**Which pressure gives CuBSe2 (I-42d) the lattice parameter c we want**

For CuBSe2 (I-42d), I look for the pressure at which the lattice parameter c comes to 9.337 Å, within 0.020 Å, using r2SCAN in VASP 6.6.1. The available runs cover 0, 3, 6 and 12 GPa, with nothing in between.

The first run, at 3 GPa, gives 9.572 Å. At this point the result is too high, and pressure usually shortens the lattice parameters. That points to 12 GPa, and the run there gives 9.324 Å. It falls within the tolerance, which ends the search after two runs.